For NiCu3Ag2Sn2 (R3m), the pressure is sought at which the volume per atom equals 15.550 Å³ within 0.030 Å³. The search uses MACE-MPA-0 as implemented in MACE. Runs may be carried out at 0, 1.5, 3 and 4.5 GPa, and at no other settings.

The first run, at 0 GPa, gives 16.003 Å³. The value so far is too high. Since pressure lowers the volume per atom, the next setting lies on the side this indicates, and 3 GPa gives 15.539 Å³. That lies within tolerance of the target of 15.550 Å³, and the search stops after two runs. An interpolation between runs places the exact value of 15.550 Å³ at around 2.93 GPa.